# Selecting from films that contain magnesium by surface energy

The target is a surface energy of 1.01 J/m² within 0.06 J/m². Candidates are 11 films that contain magnesium, calculated successively with PET-OMat-S in UPET. Each candidate's mean nearest-neighbour distance, taken from earlier calculations, is listed in the table.

| candidate | crystal structure | film | mean nearest-neighbour distance (Å) |
|---|---|---|---|
| Mg2InCuS4(100) | I-42m | 8.4 Å | 2.4040 |
| Mg2Si(110) | antifluorite | 11.2 Å | 2.7240 |
| MgZnO2(11-20) | P-6m2 | 3.5 Å | 1.9509 |
| Li2MgPb(0001) | P6_3/mmc | 13.0 Å | 2.8620 |
| MgO(110) | rock salt | 14.9 Å | 2.0827 |
| CaMg(11-20) | R-3m | 11.1 Å | 3.3544 |
| MgCu2O3(010) | Pmmn | 14.3 Å | 1.9570 |
| MgNiO2(10-10) | R-3m | 3.5 Å | 2.0045 |
| MgZn4Te5(11-20) | R3m | 8.7 Å | 2.6452 |
| MgZnSe2(11-20) | P3m1 | 6.2 Å | 2.4635 |
| MgZn2Hg2Te5(100) | I-4m2 | 4.5 Å | 2.6838 |

Guided by earlier results, in which films that contain magnesium with a larger mean nearest-neighbour distance mostly show a lower surface energy, the search proceeds accordingly. For MgO(110), the first candidate, the surface energy is 2.15 J/m². The result exceeds the target. Next is Li2MgPb(0001), with a larger mean nearest-neighbour distance of 2.8620 Å, which yields 0.28 J/m². The linear estimate is a mean nearest-neighbour distance of about 2.5578 Å. MgZn4Te5(11-20), whose mean nearest-neighbour distance is 2.6452 Å, comes nearest and gives 0.23 J/m². The result of MgZn4Te5(11-20) moved away from the target, against the rule of thumb, so the mean nearest-neighbour distance is not all that counts. The search continues. Since the value lies below the target, we turn to Mg2InCuS4(100), whose mean nearest-neighbour distance is smaller at 2.4040 Å. It gives 1.02 J/m². With this result, the crystal matching 1.01 J/m² is found.